**Which biaxial strain in the (001) plane gives TiO2 (I4_1/amd) the strain normal to the plane we want?**

At which biaxial strain in the (001) plane does the strain normal to the plane of TiO2 (I4_1/amd) reach 1.42 %, within 0.30 %? I answer this with PBEsol calculations in VASP. Keep in mind that the calculations cover just -2, -1, +1 and +2 %. Values in between were not computed.

I start at −2 % and get 3.33 %. The current result is too high. I use the fact that a crystal that is stretched in a plane usually gets thinner across it to choose the side, and run +1 %. The result is −1.47 %. I fit a straight line to the last two runs and read off about −0.8 %. The run at −1 %, the nearest available setting, gives 1.61 %. This is within the tolerance of the target, so I stop here after three runs.